Search over biaxial strain in the (010) plane for LuGaAsP (Pmm2): the in-plane stress should come to -0.81 GPa within 0.20 GPa. Calculations: PBE, SIESTA. The available settings are -1.6, -0.8, +0.8 and +1.6 %, and no runs can be made at other values.

Starting at -1.6 %, the result is -1.64 GPa.

So far the result is too low. Because more stretching needs more tensile stress, the search moves to +0.8 %. The result there is 0.84 GPa.

A straight line through the last two runs reaches the target at about -0.80 %. Nearest available setting: -0.8 %, giving -0.80 GPa.

That lies close enough to the target of -0.81 GPa, and the search stops here after three runs.